# Screening crystals that contain gallium for a target density

Among 9 crystals that contain gallium, a crystal with a density of 5.3 g/cm³, within 0.1 g/cm³, was sought. Candidates were calculated one after another using PBE0 in VASP 6.6.1.

Values of mean atomic mass, available in advance for all candidates, are listed here.

```
candidate,mean atomic mass (u)
GaSb (zinc blende),96
KMg2GaS4 (I-42m),36
GaInCu2Se4 (I-4),78
Mg2GaAgS4 (I-42m),44
Mg2GaAuS4 (I-42m),55
Ga2CuAgSe4 (I-4),78
LiMg2GaS4 (I-42m),32
SrGaSiH (P3m1),47
GaCuSe2 (I-42d),73
```

The choice was guided by earlier results for crystals that contain gallium: in most of them, a higher mean atomic mass came with a higher density.

1. KMg2GaS4 was calculated first and gave 2.5 g/cm³.
2. Since the last result fell short of the target, GaInCu2Se4 was tried next, as its mean atomic mass of 78 u was higher. It gave 5.6 g/cm³.
3. A straight line through the last two results gave about 74 u for the mean atomic mass at the target. The candidate left closest to this was GaCuSe2, at 73 u, and it gave 5.5 g/cm³.
4. Being too high, the value called for a crystal with a lower mean atomic mass. Mg2GaAuS4, at 55 u, was chosen and gave 4.2 g/cm³.

Outcome of the search: no match. Following the results and the rule used to choose candidates, the mean atomic mass of the wanted crystal was expected to lie between 55 u and 73 u. No untried candidate was in that window. The closest value, 5.5 g/cm³, came from GaCuSe2.